**Finding the strain along [0001] under uniaxial stress that gives GaAlAs2 (R3m) a set minimum direct gap**

The aim is to find the strain along [0001] under uniaxial stress that gives GaAlAs2 (R3m) a minimum direct gap of 0.731 eV, to within 0.010 eV. We run calculations with LDA in VASP to find it. Only the following settings are possible for the runs: -2.25, -1.5, -0.75 and 0 %.

At 0 %, the first run gives 0.853 eV. The search started at one end of the range, and the result was too high. That leaves only the settings on one side. I chose −0.75 % for the next run. The result was 0.807 eV. A linear estimate from the last two runs gives about −1.99 %. The closest setting we have is −2.25 %. The run there gives 0.652 eV. A straight line through the last two runs reaches the target at about −1.49 %. The nearest setting we can use is −1.5 %. It gives 0.734 eV. With −1.5 % we get 0.734 eV, which meets the target. The search is finished after four runs.